## Which of the crystals that contain strontium has the wanted bulk modulus

This search looks among 11 crystals that contain strontium for a bulk modulus of 25.6 GPa, within 6.0 GPa, calculating one candidate at a time with MACE-MPA-0 in MACE 0.3.16. Each candidate's formation energy, known from earlier calculations, is given in the following table.

| candidate | formation energy (eV/atom) |
|---|---|
| BaSr2Nb3O9 (P-3m1) | -2.91 |
| BaSrZrSnO6 (P4_2/mmc) | -2.85 |
| Rb3Sr (Cu3Au type) | 0.12 |
| Sr2HfNbO6 (P4/mmm) | -3.19 |
| Sr2NbGaO6 (P4/mmm) | -2.77 |
| BaSrZr2O6 (Amm2) | -3.37 |
| SrTiNiAs2 (I-4m2) | -0.88 |
| BaSr2Ti3O9 (P-3m1) | -3.27 |
| Sr2TiOsS6 (I4/m) | -1.11 |
| KSrZrNbO6 (P4_2/mmc) | -2.99 |
| SrNbAl2O6 (P4/mmm) | -2.66 |

Among crystals that contain strontium, a higher formation energy has mostly gone with a lower bulk modulus in earlier results. The search uses this as a guide.

BaSr2Ti3O9 is the first candidate. Its bulk modulus is 173.8 GPa. Rb3Sr follows, as its formation energy of 0.12 eV/atom is higher and the last result was too high. The result is 3.2 GPa. Since the result is too low, SrTiNiAs2 is chosen for its lower formation energy (-0.88 eV/atom). It gives 67.9 GPa. Across three runs, the search did not find the wanted crystal. Going by the results and the guiding rule, its formation energy ought to be between -0.88 eV/atom and 0.12 eV/atom. None of the untried candidates is in that range. The closest result came from Rb3Sr, at 3.2 GPa.